Locating a specified minimum optical phonon frequency among crystals of space group Cm that contain antimony

The search covers 10 crystals of space group Cm that contain antimony. Target: a minimum optical phonon frequency of 29 cm⁻¹, tolerance 2 cm⁻¹. Each candidate is calculated separately with PBE in the unnamed code.

Bulk modulus for each candidate, from earlier calculations:

```
candidate   bulk modulus (GPa)
GaIn2Sb2P                   46
Al4SbAs2P                   65
Al6SbAs3P2                  68
In4SbAs2P                   47
GaIn2Sb2As                  43
GaIn2Sb3                    39
TaNb2Sb3                   130
Ga4SbAs2P                   58
GaIn2BiSb2                  36
Al5Sb2As2P                  61
```

For crystals of space group Cm that contain antimony, earlier results show that those with a higher bulk modulus mostly have a higher minimum optical phonon frequency. The next candidate is chosen on this basis.

First run: In4SbAs2P, giving 37 cm⁻¹. The last value is too high. Moving to a lower bulk modulus, the next candidate is GaIn2Sb3, with 39 GPa. It gives 30 cm⁻¹. This crystal is the one sought. The search is complete.